The question addressed by these rev-vdW-DF2 calculations in VASP is at which biaxial strain in the (0001) plane the mean nearest-neighbour distance of GeBi2Sb2Te7 (P3m1) equals 3.0650 Å, within a tolerance of 0.0020 Å. Runs can be performed at -1, 0, +1 and +2 %, and at no settings in between.

The first run, at 0 %, gives 3.0547 Å. At this point the result is too low. It is known that stretching a crystal usually moves its atoms apart. This points the search toward +2 %, where the value is 3.0762 Å. A linear estimate from the last two results places the target near +1.0 %, so the next run is at +1 %, the closest available setting. It yields 3.0655 Å. The result lies within the tolerance, and the search is complete after three runs.

The table below lists all runs described above, in the order in which they were made.

\begin{tabular}{lr}
\hline
strain (\%) & mean nearest-neighbour distance (Å) \\
\hline
0 & 3.0547 \\
2 & 3.0762 \\
1 & 3.0655 \\
\hline
\end{tabular}